Here we search for the biaxial strain in the (0001) plane that gives Ti3Cu2P6TeO24 (R3) a density of 3.574 g/cm³, to within 0.007 g/cm³. The calculations are done with PBEsol, using the unnamed code. The settings available to us are limited to -1.5, 0, +1.5 and +3 %, so the search has to stay within these values.

We begin at 0 %. This first run gives 3.517 g/cm³. The value so far is too low. We know that stretching a crystal usually lowers its density, so the next setting should lie on the side this points to. We try -1.5 %, which gives 3.569 g/cm³. We have reached 3.574 g/cm³ within the tolerance, and the search ends here.